At which biaxial strain in the (001) plane would the density of WSiGe (I4mm) come to 10.65 g/cm³, within 0.03 g/cm³? This was determined by PBE calculations in GPAW 26.7.0. Calculations could be carried out only at -2, -1, 0, +1 and +2 %.

Starting at 0 %, the calculated value was 10.82 g/cm³. The run left the value too high. As stretching a crystal usually lowers its density, the setting was moved to +2 %, and the result was 10.48 g/cm³.

The last two runs, joined by a straight line, pointed to about +1.0 %. At +1 %, the closest available setting, the result was 10.65 g/cm³. The tolerance was met at this point, and the search ended.